Among 8 crystals of four elements, one was sought whose minimum direct gap came to 1.323 eV, to within 0.020 eV. The candidates were calculated one by one with r2SCAN+D4, using the unnamed code.

Earlier calculations had already given the formation energy for every candidate. These values are collected below.

```
candidate          formation energy (eV/atom)
Zn2GaNO2 (Cmc2_1)                      −1.338
GaBAsN (P-6m2)                          0.077
InGaZnO4 (Imma)                        −1.897
AgBiAsI (R3m)                          −0.199
Ga4TeSe2S (P3m1)                       −0.611
GaInCu2O4 (P-6m2)                      −1.390
AgBiSbI (R3m)                          −0.200
Al3In2As3P2 (R3m)                      −0.510
```

Among crystals of four elements, a higher formation energy had mostly gone with a smaller minimum direct gap in earlier results. The choice of candidates followed this trend. The search began with InGaZnO4, which gave 2.335 eV. Since the result was too high, the search moved to Ga4TeSe2S, a crystal with a higher formation energy of −0.611 eV/atom. Its value was 1.104 eV. The value lay below the target. The next candidate therefore had a lower formation energy: Zn2GaNO2, with −1.338 eV/atom, which gave 1.604 eV. At this stage the search was ended, having found no crystal that met the requirement. The guiding rule, applied to the results so far, called for a formation energy between −1.338 eV/atom and −0.611 eV/atom. The untried candidates were examined and none lay within those bounds. Ga4TeSe2S had given the nearest result, with 1.104 eV.